**Which of the crystals of space group Cm has the effective electron mass we want**

Our task is to find, among 10 crystals of space group Cm, a crystal with an effective electron mass of 0.075 mₑ, within 0.004 mₑ. Each candidate gets its own PBE+D3 calculation in SIESTA 5.4.2. The structures we start from come out of an earlier relaxation with PBE+D3(BJ), not with the method used here. From earlier calculations we already have the minimum direct gap of each candidate, and we put them in a table.

| candidate | minimum direct gap (eV) |
|---|---|
| Ga3In3Se4S2 | 0.7 |
| Ga5In3Se8 | 0.6 |
| GaIn3Se4 | 0.4 |
| Ge2AsP | 0.4 |
| Ga3InSe4 | 0.6 |
| Ga6SeS5 | 1.4 |
| GaIn5Se6 | 0.4 |
| MgSn3O4 | 1.3 |
| Ga5InSe4S2 | 0.9 |
| GaIn3S4 | 0.9 |

If we look at earlier results for crystals of space group Cm, a larger minimum direct gap mostly comes with a larger effective electron mass. We choose the next candidate with that in mind. First up is Ga3In3Se4S2. It comes out at 0.112 mₑ. Since we're above the target, we try Ga5In3Se8, with its smaller minimum direct gap of 0.6 eV. It gives 0.091 mₑ. That lands too high. We choose GaIn3Se4, which has a smaller minimum direct gap of 0.4 eV, and get 0.074 mₑ. So this is the crystal we are looking for, and we stop after three runs.